### Band gap of AlBPN (P3m1) as a function of thickness of a film with (11-20) faces

The aim of this series of runs is to find the thickness of a film with (11-20) faces at which the band gap of AlBPN (P3m1) reaches 1.86 eV, within 0.02 eV. Each run is an r2SCAN calculation in VASP 6.6.1. Because runs are possible only at 6.3, 7.9, 9.5 and 11.1 Å, any setting outside this list lies beyond what the data set can address.

The search begins at 7.9 Å, where the result is 2.09 eV. The result is too high, but one run cannot show which way the setting should change, so the next calculation is done at 9.5 Å. It gives 1.93 eV. Since the last change helped but did not go far enough, the next calculation is placed at 11.1 Å, beyond the previous setting. It gives 1.86 eV. That result lies close enough to the target of 1.86 eV, and no further runs were needed.